The biaxial strain in the (100) plane at which La3Ti2AlO9 (P4/mmm) reaches the wanted density

We looked for the biaxial strain in the (100) plane that brings the density of La3Ti2AlO9 (P4/mmm) to 6.466 g/cm³, with a tolerance of 0.010 g/cm³, using PBEsol in the unnamed plane-wave code. Our choice was restricted to the settings we could actually run, which were -1, 0, +1 and +2 %.

At 0 %, the result is 6.551 g/cm³. So far the value is too high. We know that stretching a crystal usually lowers its density, so the next step was +2 %, which gave 6.378 g/cm³. Drawing a straight line through the last two results puts the target near +1.0 %, so we ran the closest available setting, +1 %, and got 6.464 g/cm³. That is within the tolerance, so the search stops here.